The target is a mean nearest-neighbour distance of 2.2604 Å for Cu3AsS4 (P-43m), with a tolerance of 0.0005 Å. The setting varied is biaxial strain in the (111) plane, and each point is calculated with HSE06 in the unnamed plane-wave code. Runs are restricted to 0, +1, +2 and +3 %, with no intermediate settings possible.

We start at +2 % and obtain 2.2649 Å. The search moves to 0 %, because the value is too high and stretching a crystal usually moves its atoms apart. The result there is 2.2566 Å. A straight line through the last two results puts the target near +0.9 %. We run the nearest available setting, +1 %, and get 2.2604 Å. That matches the target of 2.2604 Å within the tolerance, and the search stops here.